# Biaxial strain in the (0001) plane needed for a given Fermi velocity in PdTe (NiAs type)

Which biaxial strain in the (0001) plane gives PdTe (NiAs type) a Fermi velocity of 5.957 ×10⁵ m/s, to within 0.006 ×10⁵ m/s? r2SCAN runs in the unnamed plane-wave code settle this. Only the settings -0.75, 0, +0.75 and +1.5 % are available for runs.

At 0 % the first run gives 5.917 ×10⁵ m/s. This is too low, and one run does not show which way to go. A second run at -0.75 % gives 5.858 ×10⁵ m/s. A linear estimate from the last two runs gives about +0.51 %. The next run uses the nearest setting, +0.75 %, and gives 5.960 ×10⁵ m/s. The result is close enough to 5.957 ×10⁵ m/s, and the search is complete after three runs.